At which strain along [0001] under uniaxial stress does the volume per atom of Mg2ZnO3 (P-3m1) reach 9.46 Å³, within 0.01 Å³? We answer this with SevenNet-l3i5+D3(BJ) calculations in SevenNet 0.13.0. Runs can be performed at -3.6, -2.4, -1.2 and 0 %, but not at any intermediate setting.

The first calculation, at 0 %, yields 9.52 Å³. Because stretching a crystal usually gives it more volume, a value that is too high points toward -2.4 %. That run gives 9.40 Å³. A straight line through the last two runs reaches the target at about -1.2 %. The nearest available setting, -1.2 %, gives 9.46 Å³. This matches the target of 9.46 Å³ within the tolerance, so the search ends.